Find the biaxial strain in the (0001) plane that brings the band gap of SiSnC2 (P6_3mc) to 0.800 eV within 0.010 eV. Calculations use PBEsol in Quantum ESPRESSO. We may carry out runs at -2.4, -1.6, -0.8 and 0 % and at no intermediate or additional settings.

The first run, at 0 %, gives 1.036 eV. The first run, at the outermost setting, gave a value that is too high. With that, the search can only move in one direction. Next comes -1.6 %, with a result of 0.887 eV.

A linear estimate from the last two runs puts the target near -2.53 %. We take the closest setting, -2.4 %, and obtain 0.800 eV. This falls within the tolerance, which ends the search.